# Tuning the volume per atom of CoIrRu (P3m1) by strain along [11-20] under uniaxial stress

This section searches for the strain along [11-20] under uniaxial stress that brings the volume per atom of CoIrRu (P3m1) to 13.118 Å³, within 0.010 Å³. All runs use PET-OMat-S in UPET. Only the settings -1, 0, +1 and +2 % are open to us for calculations.

At 0 %, our first run yields 13.196 Å³.

So far the result is too high. We know that stretching a crystal usually gives it more volume. This points to −1 %, which yields 13.123 Å³.

The search stops here, with two runs in total, because this value matches 13.118 Å³ closely enough.